The task is to find, among 9 films that contain silicon, one whose density of states near the Fermi level equals 0.77 states/eV per atom within 0.02 states/eV per atom. Calculations with PBEsol in Quantum ESPRESSO 7.5 are done one candidate at a time. Earlier calculations give the mean nearest-neighbour distance for every candidate. The following table lists them.

```
candidate	crystal structure	film	mean nearest-neighbour distance (Å)
NiPdSi2(010)	Pmc2_1	17.5 Å	2.32
ZrNiSi2(100)	Pmn2_1	5.8 Å	2.43
TiSi(001)	Pnma	12.4 Å	2.45
NbSiC2(10-10)	P6_3mc	11.1 Å	1.91
NiPtSi2(100)	Pmn2_1	7.0 Å	2.30
NiSi(100)	–	8 Å, Si at the surface	2.26
Y3Si2I(11-20)	P-3m1	6.2 Å	2.84
CoSi2(110)	P4/mmm	5.7 Å	2.28
Nb2SiAsP2(100)	–	8 Å, Si at the surface	2.39
```

Among films that contain silicon, a larger mean nearest-neighbour distance mostly goes with a higher density of states near the Fermi level. We use this to guide the search.

The starting candidate is NiSi(100). The value obtained is 0.56 states/eV per atom. The result lies below the target. We therefore turn to a crystal with a larger mean nearest-neighbour distance: TiSi(001), at 2.45 Å. Its value is 0.78 states/eV per atom. The target is reached with TiSi(001), at 0.78 states/eV per atom. In total, two runs were needed.